# Finding the biaxial strain in its plane that gives PbO (single layer) a chosen effective hole mass

Calculations with PBEsol in VASP seek the biaxial strain in its plane at which the effective hole mass of PbO (single layer) equals 1.50 mₑ, within 0.01 mₑ. Calculations are available only at 0, +0.5, +1 and +1.5 %.

A first calculation at 0 % yields 1.37 mₑ. A result that is too low at an extreme setting leaves settings on one side only. The search therefore continued with +1 %. This run gave 1.46 mₑ.

A straight line through the last two runs reaches the target at about +1.44 %. The nearest available setting is +1.5 %. It gives 1.51 mₑ. The result lies within the tolerance. No further runs were needed.